# How to tune the lattice parameter c of SnSbCl (P3m1) through the pressure

Here we search for the pressure that gives SnSbCl (P3m1) a lattice parameter c of 5.3263 Å, to within 0.0200 Å. The calculations are done with rVV10, using VASP. We cannot choose any setting we like here. The only ones we can run are 0, 2, 4 and 6 GPa.

To start, we run the calculation at 0 GPa. It gives 5.4928 Å. At this point the result is too high. Here a basic fact helps us: pressure usually shortens the lattice parameters. Following it, we choose 4 GPa for the next run and obtain 5.2054 Å.

If we draw a straight line through the last two results, it meets the target at roughly 2.3 GPa. We take the closest available setting, 2 GPa, and get 5.3323 Å. That result lies within the tolerance, and we can stop here. The search took three runs.

The table below lists every run described above, in the order in which it was made.

| pressure (GPa) | c (Å) |
|---|---|
| 0 | 5.4928 |
| 4 | 5.2054 |
| 2 | 5.3323 |